The aim is to find, among 8 crystals that contain selenium, one with a cohesive energy of 2.6 eV/atom within 0.1 eV/atom. Candidates are calculated one by one using Hartree-Fock in VASP. These calculations start from structures that had already been relaxed with HSE06. For all candidates, the mean atomic mass is available in advance:

| candidate | structure | mean atomic mass (u) |
|---|---|---|
| CdSe | zinc blende | 95.7 |
| MgSe | zinc blende | 51.6 |
| CaCu2Se2 | P-3m1 | 65.0 |
| MgSe | rock salt | 51.6 |
| MgCdSe2 | P-4m2 | 73.7 |
| ZnAlAsSe | R3m | 61.6 |
| LiAgB2Se4 | I-4 | 56.5 |
| ZnAlSbSe | R3m | 73.3 |

Earlier results for crystals that contain selenium show that those with a higher mean atomic mass mostly have a lower cohesive energy, and this guides the choice of the next candidate. For the first candidate, ZnAlAsSe, the result is 2.0 eV/atom. The last result is short of the target, so the search moves to MgSe (zinc blende), which has a lower mean atomic mass (51.6 u). It returns 2.6 eV/atom. This crystal meets the target of 2.6 eV/atom, which concludes the search after two runs.